We ask at which pressure the density of ScTaO4 (P-4m2) reaches 7.95 g/cm³ within 0.02 g/cm³, and answer this with PBEsol calculations in ABINIT 10.8.3. We compute this quantity only at 0, 3, 6 and 9 GPa.

A first calculation at 3 GPa gives 7.83 g/cm³.
The value so far is too low. Since pressure raises the density, the next run uses 6 GPa, which gives 7.94 g/cm³.
This result lies within the tolerance, and the search ends.